Here the pressure serves as the setting to be tuned. The goal is a minimum direct gap of 2.324 eV for ScNbO4 (P-4m2), within 0.005 eV, as calculated with PBE in FLEUR. Structural relaxation preceded these calculations and was done with PBEsol. Only the settings 0, 3, 6 and 12 GPa are accessible in the calculations.

The initial setting is 0 GPa. It gives 2.223 eV. The first run was made at an extreme setting. Its result was too low. This left only the settings on one side as candidates. The next choice was 6 GPa, which gave 2.275 eV. A linear estimate puts the target at roughly 11.7 GPa. The nearest setting, 12 GPa, gives 2.321 eV. This value is within the tolerance. The search ends after three runs.

The complete set of runs is given below in the order of execution.

```
pressure (GPa)  minimum direct gap (eV)
0                                 2.223
6                                 2.275
12                                2.321
```